# Which share of In replaced by Sc gives In2O3 (C2/m) the wanted band gap

The question was at which share of In replaced by Sc the band gap of In2O3 (C2/m) reached 2.43 eV, within 0.10 eV. We answered it with r2SCAN calculations in the unnamed plane-wave code. We did not relax the structures here. That had been done earlier with PBEsol. Runs were possible only at 0, 33.3, 66.7, 83.3 and 100 %.

The first run was at 100 %. It gave 4.09 eV.
The first run sat at the edge of the available settings, and its value came out too high. That left one side to search. 66.7 % came next and gave 3.46 eV.
A straight line through the last two runs reached the target at about 12 %. The nearest available setting was 0 %. It gave 1.20 eV.
From the last two runs, a straight line gave about 36 %. We took 33.3 %, the closest available. It gave 2.43 eV.
That met the tolerance. The search was over after four runs.